Finding a crystal with a given density of states near the Fermi level among films that contain calcium

This search goes through 12 films that contain calcium to find one with a density of states near the Fermi level of 0.293 states/eV per atom, within 0.070 states/eV per atom. Candidates are calculated one by one with PBEsol, using SIESTA 5.4.2.

The following table gives the mean nearest-neighbour distance of the candidates, taken from earlier calculations.

| candidate | crystal structure | film | mean nearest-neighbour distance (Å) |
|---|---|---|---|
| Sr2Ca3(110) | – | 10 Å, Sr at the surface | 3.76 |
| CaCo2As2(101) | – | 7 Å, As at the surface | 2.38 |
| Ca3La2(110) | – | 10 Å, La at the surface | 3.73 |
| Ca2N(11-20) | R-3m | 3.6 Å | 2.18 |
| CaCo2SbAs(101) | – | 7 Å, Sb at the surface | 2.43 |
| Ba2Ca3(110) | – | 10 Å, Ba at the surface | 3.76 |
| Ca2La3(0001) | – | 15 Å, Ca at the surface | 3.66 |
| CaIn(100) | I4/mmm | 10.9 Å | 3.19 |
| Ca2Cu(010) | Pnma | 4.1 Å | 2.68 |
| CaYAl4Si4(11-20) | – | 8 Å, Y at the surface | 2.60 |
| CaNi2Si2(100) | I4/mmm | 5.9 Å | 2.38 |
| CaCo2SiAs(101) | – | 7 Å, Si at the surface | 2.33 |

Earlier results for films that contain calcium show that those with a larger mean nearest-neighbour distance mostly have a higher density of states near the Fermi level. This rule guides the choice of the next candidate. Starting with CaIn(100), we obtain 0.627 states/eV per atom. This is too high, so the next candidate should have a smaller mean nearest-neighbour distance. We take Ca2Cu(010), whose mean nearest-neighbour distance is 2.68 Å. It gives 0.595 states/eV per atom. To lower the result, we choose a smaller mean nearest-neighbour distance. The candidate CaCo2As2(101) (2.38 Å) gives 0.673 states/eV per atom. CaCo2As2(101) gives a result further from the target, although the rule of thumb suggested otherwise. Other factors besides the mean nearest-neighbour distance play a role. The search continues. To lower the result, we choose a smaller mean nearest-neighbour distance. The candidate Ca2N(11-20) (2.18 Å) gives 0.278 states/eV per atom. This crystal meets the target of 0.293 states/eV per atom within the tolerance. The search ends here, after four runs.